Searching crystals of space group P4/mmm for a target quasiparticle mass enhancement

PBEsol+DMFT calculations in w2dynamics 1.1.5 on the bands of Quantum ESPRESSO 7.5, one candidate at a time, are used to find which of 14 crystals of space group P4/mmm has a quasiparticle mass enhancement of 1.85 to within 0.07. Structures were relaxed beforehand with r2SCAN. The DMFT results are for the paramagnetic state at 600 K. The table lists the maximum instantaneous d-shell moment of each candidate, taken from earlier calculations.

```
candidate  max. instantaneous moment of a d shell (μB)
TaRh                                             1.254
VAlCo2                                           1.938
TiAl5Co                                          1.657
MnAl2                                            2.269
Ni5GeAs                                          0.996
ZnCo2Si                                          1.311
AlNi5As                                          0.990
TiTaAl6                                          1.660
TiAlAg2                                          1.766
TiAlPt2                                          1.644
CoNiPt2                                          1.919
NbAl5Ni4                                         1.717
LaYTi2O6                                         1.310
NbAl5Co4                                         1.716
```

Earlier results for crystals of space group P4/mmm show that those with a larger maximum instantaneous d-shell moment mostly have a larger quasiparticle mass enhancement. This guides the choice of the next candidate.

The first candidate is ZnCo2Si. Its quasiparticle mass enhancement comes out as 1.43.

Too low, so a crystal with a larger maximum instantaneous d-shell moment is next: TiAlPt2 (maximum instantaneous d-shell moment 1.644 μB). It gives 1.19.

TiAlPt2 does not follow the trend in maximum instantaneous d-shell moment and moves away from the target. Proceeding with the remaining candidates. To bring the value up, VAlCo2 is chosen for its larger maximum instantaneous d-shell moment (1.938 μB). Result: 1.84.

The result is close enough to 1.85, and the search ends with this crystal.